**Selection from lanthanum vacancies by defect formation energy**

Among 9 lanthanum vacancies, a crystal with a defect formation energy of 4.65 eV within 0.30 eV is sought. The candidates are calculated one after another with MACE-MPA-0 in MACE.

For each candidate, the outward shift of the neighbours obtained in earlier calculations is given in the table below.

| candidate | crystal structure | defect | mean outward shift of neighbours (Å) |
|---|---|---|---|
| LaAl2BiO6 | I-42m | La vacancy, cell of 39 atoms | 0.10 |
| LaAlO3 | Imma | La vacancy, cell of 39 atoms | 0.10 |
| La2TiZnO6 | R-3 | La vacancy, cell of 29 atoms | 0.26 |
| La2BiSb | R-3m | La vacancy, cell of 27 atoms | 0.08 |
| La2SO2 | P-3m1 | La vacancy, cell of 29 atoms | 0.43 |
| LaSi2 | I4_1/amd | La vacancy, cell of 29 atoms | 0.01 |
| LaSbTe | P4/nmm | La vacancy, cell of 23 atoms | 0.01 |
| La2AuPt3Si4 | Amm2 | La vacancy (next to 2 Au, 8 Pt and 8 Si), cell of 29 atoms | -0.01 |
| LaGa2 | Cmmm | La vacancy, −2.4% biaxial strain in the (11-20) plane, cell of 23 atoms | -0.07 |

For lanthanum vacancies, it is known from earlier results that the defect formation energy is mostly higher where the outward shift of the neighbours is larger. This relation served as a guide in the search.

1. The first crystal examined is the La vacancy in LaAl2BiO6, and its defect formation energy is 10.54 eV.
2. The value is too high, and the La vacancy in LaGa2, having a smaller outward shift of the neighbours of -0.07 Å, is therefore examined. It gives 1.23 eV.
3. A straight line through the last two results places the target at an outward shift of the neighbours of about -0.01 Å. Of the remaining candidates, the La vacancy in La2AuPt3Si4 comes nearest (-0.01 Å) and gives 4.73 eV.

This crystal meets the target within the tolerance and is thus the one being looked for.